The question addressed here is which of 13 films that contain phosphorus has an electron affinity of 3.748 eV, within 0.050 eV. The electron affinity is calculated with WC in GPAW for one candidate at a time. Before these calculations were carried out, the crystal structures had been relaxed with a different method, PBE.

The band gap of each candidate, known from earlier calculations, is listed in the following table.

```
candidate,crystal structure,film,band gap (eV)
AlGaInP3(11-20),P3m1,4.0 Å,2.01
Ga5AsP4(010),Cm,7.9 Å,1.19
AlGaSbP(11-20),R3m,8.3 Å,0.95
AlGaPN(11-20),R3m,5.3 Å,0.62
BP(110),zinc blende,9.6 Å,0.49
SrCd2P2(0001),P-3m1,14.6 Å,0.60
B2PN(11-20),R3m,8.7 Å,0.21
Al6As5P(10-10),P31m,6.0 Å,1.03
GaIn2SbP2(11-20),P3m1,6.4 Å,0.50
Ga2AsP(11-20),R3m,6.0 Å,0.37
Li3PSe2S2(100),P-42_1m,15.4 Å,1.80
In2PN(11-20),P3m1,5.8 Å,0.54
GaP(11-20),wurtzite,7.8 Å,1.76
```

The choice of candidates is guided by earlier results for films that contain phosphorus, in which the electron affinity is mostly smaller where the band gap is larger. The first candidate is AlGaSbP(11-20), and its electron affinity is calculated to be 4.099 eV. The result is too high, so a candidate with a larger band gap is needed, and Ga5AsP4(010), at 1.19 eV, gives 4.129 eV. The outcome for Ga5AsP4(010) goes against the rule of thumb, since it lies further from the target, and so the band gap cannot be all that matters. The search carries on. With the value too high, the next choice is GaP(11-20), which has a larger band gap of 1.76 eV and gives 3.782 eV. This is accordingly the crystal that the search set out to find.